**Identifying a crystal with a specified effective electron mass among crystals that contain aluminium**

The aim was to find which of 9 crystals that contain aluminium has an effective electron mass of 0.12 mₑ, within 0.01 mₑ. Candidates were calculated one after another using rev-vdW-DF2 in VASP. The geometries come from an earlier relaxation with r2SCAN.

The table below lists the band gap of each candidate, taken from earlier calculations.

```
candidate,structure,band gap (eV)
CsAlS2,C2/c,3.3
AlIn3N4,Pm,0.4
Cs2AlGaS4,C2,3.1
AlGa3InP5,R3m,1.0
AlIn3P4,Pm,1.0
Al2CuAsSe2,I-4m2,0.7
Al2BP3,P3m1,1.1
Lu2ScAlO6,C2/m,3.9
AlGa3InN5,R3m,0.8
```

In earlier results for crystals that contain aluminium, crystals whose band gap is larger mostly have a larger effective electron mass. We rely on this trend when selecting candidates.

1. For the first candidate, CsAlS2, the effective electron mass came out as 0.32 mₑ.
2. The value was too high. The next candidate, AlGa3InP5, has a smaller band gap of 1.0 eV, and it gave 0.12 mₑ.

It is therefore the crystal that was looked for. The search required two runs.